Which of the crystals of two elements has the wanted effective hole mass?

Among 11 crystals of two elements, one with an effective hole mass of 0.25 mₑ, within 0.02 mₑ, is wanted. The calculations are done with PBEsol+D3 in GPAW, candidate by candidate.

We start from the minimum direct gap of each candidate, which earlier calculations have already provided:

```
candidate,structure,minimum direct gap (eV)
SiC,P6_3mc,3.24
MgS,rock salt,3.81
ZnS,P6_3mc,2.23
InSe,C2/m,0.95
MgSe,wurtzite,2.63
SiC,zinc blende,4.45
MgO,rock salt,4.82
MgF2,rutile,6.96
AlP,zinc blende,3.24
AgCl,rock salt,3.17
SnS2,CdI2 type,1.68
```

For crystals of two elements, a larger minimum direct gap has mostly gone together with a larger effective hole mass in earlier results, and this helps us decide which candidate to try.

For MgS, the first candidate, the calculated effective hole mass is 0.48 mₑ.

Since the result is above the target, we look for a smaller minimum direct gap. SiC (P6_3mc), at 3.24 eV, gives 0.62 mₑ.

With SiC (P6_3mc), the value moved away from the target. The rule of thumb does not hold here, which means the minimum direct gap is not all that counts. We continue. Since the result is above the target, we look for a smaller minimum direct gap. ZnS, at 2.23 eV, gives 0.40 mₑ.

Drawing a straight line through the previous two points, the target should be near a minimum direct gap of 1.54 eV. The nearest remaining candidate is SnS2, at 1.68 eV, which gives 0.61 mₑ.

Against the rule of thumb, SnS2 took us further from the target. The minimum direct gap is clearly not the only factor, so the search continues. Since the result is above the target, we look for a smaller minimum direct gap. InSe, at 0.95 eV, gives 0.24 mₑ.

This result meets the tolerance, so this crystal is the one we wanted.